## Looking through crystals that contain sodium for a set Debye temperature

Which of 11 crystals that contain sodium has a Debye temperature of 514.20 K, within 10.00 K? The Debye temperature is calculated with PBEsol in VASP, one candidate at a time. Each candidate's volume per atom is already known from past calculations. The table gathers them in one place.

| candidate | structure | volume per atom (Å³) |
|---|---|---|
| NaO | Immm | 13.121 |
| BaNaNbSnO6 | F-43m | 13.160 |
| KNa2 | P6_3/mmc | 46.686 |
| Na4ICl3 | Pm-3m | 25.101 |
| NaZnP | half-Heusler | 18.488 |
| NaLaSi2O6 | P4/mmm | 9.521 |
| NaH | rock salt | 13.755 |
| NaLi5P2 | P3m1 | 15.854 |
| Na3LiBr4 | Pm-3m | 24.698 |
| NaTi2BiO6 | P4mm | 12.196 |
| Na8SO3 | Pm-3m | 16.256 |

Earlier results for crystals that contain sodium show a pattern. Those with a larger volume per atom mostly have a lower Debye temperature. That helps steer the search. We start with Na3LiBr4. The calculation gives 226.58 K. The result falls short. We turn to a crystal with a smaller volume per atom: NaLaSi2O6, at 9.521 Å³. Its result is 784.21 K. Drawing a straight line through the last two results suggests a volume per atom of about 16.870 Å³. Next is Na8SO3, which comes nearest with 16.256 Å³. It returns 425.20 K. A straight line through the last two results puts the target at a volume per atom of about 14.586 Å³. Of the candidates left, NaH comes nearest, at 13.755 Å³. It gives 513.52 K. It lies within the tolerance, so this is the crystal that was sought. The search took four runs.